Candidates for a given band gap among crystals of space group P-43m

It is to be found which of 8 crystals of space group P-43m reaches a band gap of 2.5 eV to within 0.1 eV. For this, PBE calculations in FLEUR MaX-R8.1 are run on one candidate at a time. Prior to these calculations, all structures were relaxed with LDA.

The table below lists the known mean atomic mass of each candidate.

| candidate | mean atomic mass (u) |
|---|---|
| Zn4SeS3 | 54.6 |
| Zn4Se3S | 66.3 |
| NaLiZn3Te4 | 81.8 |
| ZnCd3S4 | 66.4 |
| Na2Zn3Te4 | 83.6 |
| Ca4SiIBr3 | 61.7 |
| Ga3AlN4 | 36.5 |
| SiPb4IBr3 | 135.9 |

Earlier results for crystals of space group P-43m show that those with a higher mean atomic mass mostly have a smaller band gap. This trend is used to guide the choice of candidates.

A first calculation was made for SiPb4IBr3, giving 0.0 eV. The value is too low. The search moves to a lower mean atomic mass. For Ga3AlN4, with 36.5 u, the result is 2.5 eV. This crystal is therefore taken to be the one sought, and the search is concluded after two runs.